Out of 15 crystals that contain tellurium, which one has an effective hole mass of 0.73 mₑ within 0.05 mₑ? Candidates are calculated one at a time with PBE+D3(BJ) in the unnamed plane-wave code to answer this.

From earlier calculations, the minimum direct gap of each candidate is already known:

```json
[
  {"candidate": "WTeSe (P6_3mc)", "minimum direct gap (eV)": 1.385},
  {"candidate": "ScSbTe3 (P3m1)", "minimum direct gap (eV)": 0.918},
  {"candidate": "W2TeS3 (Pmn2_1)", "minimum direct gap (eV)": 1.165},
  {"candidate": "BiSbTe2S (R3m)", "minimum direct gap (eV)": 0.527},
  {"candidate": "WTeSe (P-6m2)", "minimum direct gap (eV)": 0.726},
  {"candidate": "HgPbTeSe (R3m)", "minimum direct gap (eV)": 0.888},
  {"candidate": "Ga2In2TeSe3 (Cm)", "minimum direct gap (eV)": 0.334},
  {"candidate": "In6TeSe2S3 (Cm)", "minimum direct gap (eV)": 0.401},
  {"candidate": "CdMoTeO6 (P-42_1m)", "minimum direct gap (eV)": 3.236},
  {"candidate": "Al2GaIn9Te3Se9 (P31m)", "minimum direct gap (eV)": 0.523},
  {"candidate": "Mo2TeS3 (Pmn2_1)", "minimum direct gap (eV)": 1.109},
  {"candidate": "Ga3In3TeSe5 (Cm)", "minimum direct gap (eV)": 0.433},
  {"candidate": "Ga8Te2Se3S3 (P3m1)", "minimum direct gap (eV)": 0.550},
  {"candidate": "W2TeSe3 (P-3m1)", "minimum direct gap (eV)": 0.951},
  {"candidate": "GaTeCl (Pnnm)", "minimum direct gap (eV)": 2.152}
]
```

In earlier results for crystals that contain tellurium, those with a larger minimum direct gap have mostly had a larger effective hole mass as well, and this guides the choice here.

1. For the first candidate, WTeSe (P6_3mc), the calculated effective hole mass is 0.95 mₑ.
2. That is too high, so the next candidate should have a minimum direct gap that is smaller: Mo2TeS3, with 1.109 eV. It gives 0.93 mₑ.
3. Being too high, this calls for a candidate with a minimum direct gap that is smaller. WTeSe (P-6m2), at 0.726 eV, gives 0.59 mₑ.
4. The last two results, joined by a straight line, suggest a minimum direct gap of about 0.884 eV. That makes HgPbTeSe the next choice, with 0.888 eV, and it returns 0.58 mₑ.
5. This is a step away from the target for HgPbTeSe, which the rule of thumb did not predict, so the minimum direct gap is not the whole story. The search continues with the remaining candidates. As the result lies below the target, the search continues with W2TeSe3, where the minimum direct gap is larger at 0.951 eV, and obtains 1.35 mₑ.
6. The result is too high, so a crystal whose minimum direct gap is smaller comes next. That is ScSbTe3 (0.918 eV), which gives 0.72 mₑ.

This crystal fits the requirement, so no further candidates need to be checked.